## The volume per atom of Ta5NbSb2 (P-4m2) as the biaxial strain in the (001) plane is varied

At which biaxial strain in the (001) plane does the volume per atom of Ta5NbSb2 (P-4m2) come to 18.040 Å³, within 0.050 Å³? We answered this with PBE calculations in VASP. Only -2, -1, 0, +1 and +2 % are available as settings for the runs.

The run at -1 % gives 18.326 Å³.

The current result is too high. Because stretching a crystal usually gives it more volume, the search moved to -2 %, which gave 18.074 Å³.

The result is close enough to 18.040 Å³, so no further runs were needed.